Among 10 crystals of three elements, a band gap of 1.01 eV (tolerance 0.06 eV) is sought. Each candidate is calculated in turn with PBEsol+D3 using GPAW. Geometries were taken from a prior relaxation with r2SCAN.

The table below lists the mean atomic mass already known for each candidate.

```
candidate  structure  mean atomic mass (u)
Al6AsN5           Cm                  25.6
CsAuBr3       I4/mmm                 113.9
AlGa2P3           Cm                  43.2
SiCN2         Pmn2_1                  17.0
Na2HgSe2      I4/mmm                  80.9
InAlSb2         P3m1                  96.3
CuAg5Sn2        Pmm2                 105.0
BaCd2Sb2       P-3m1                 121.1
Li2BrCl         Imma                  32.3
In4Ag5Sn          Cm                 111.7
```

Earlier results for crystals of three elements show that those with a higher mean atomic mass mostly have a smaller band gap. This guides the choice.

The first candidate is CuAg5Sn2, with a calculated band gap of 0.00 eV. Since the value is below the target, a candidate with a lower mean atomic mass follows: Na2HgSe2, at 80.9 u. Result: 0.99 eV. The target value 1.01 eV is met by this crystal, and the search stops.